**Finding which of the crystals of three elements reach a wanted band gap**

A band gap of 2.9 eV, within 0.1 eV, is the target. The 13 candidates are crystals of three elements, and each is calculated individually with PBE+D3 in CP2K. Structural relaxation preceded these calculations and was done with PBEsol. The following table lists the mean atomic mass, which is known for every candidate.

```
candidate  structure  mean atomic mass (u)
Si9GeC2           Pm                  29.1
Cd2TeSe          R3m                 107.8
Cd3AuP6          P-1                  72.0
Zn3CdO4           Pm                  46.6
BaSnO3          Imma                  60.8
Al3As2P           Cc                  43.6
Al5In2As7      I-4m2                  63.5
Al3BN4         P-43m                  18.5
Mg3Al2N4        C2/c                  20.3
AlGa4As5        Imm2                  68.0
Si2As2O       Cmc2_1                  44.4
Si2GeSn5       I-42m                  90.3
KBaNa4         P-6m2                  44.7
```

For crystals of three elements, earlier results link mean atomic mass and band gap. Those with a higher mean atomic mass mostly have a smaller band gap. This relation guides the choice.

Beginning with Si2As2O, the calculated band gap is 1.1 eV. A result that is too low calls for a lower mean atomic mass. The candidate Al3BN4 has 18.5 u. It yields 3.4 eV. A straight line through the last two results puts the target at a mean atomic mass of about 24.1 u. Of the crystals left, Mg3Al2N4 comes nearest (20.3 u) and gives 2.9 eV. This crystal is therefore the one that was sought.